The target is a volume per atom of 25.028 Å³ ± 0.100 Å³ for Mg4AsCl5 (P-62m). The share of Cl replaced by Br is varied, and each setting is evaluated with r2SCAN in VASP. Of all conceivable settings, runs are possible only at 0, 20, 60, 80 and 100 %.

The first run, at 60 %, gave 26.410 Å³.

As the result lies above the target and the trend is not yet known, a second point was calculated at 20 %, with the result 25.354 Å³.

A straight line through the last two runs reaches the target at about 8 %. The nearest available setting, 0 %, gave 24.835 Å³.

Neither 0 % nor 20 % gives a result within the tolerance of the target, although 25.028 Å³ lies between the two. No further settings are available between them. The best result is 24.835 Å³, obtained with 0 %, and the target corresponds to about 7 % on a straight line between the two results.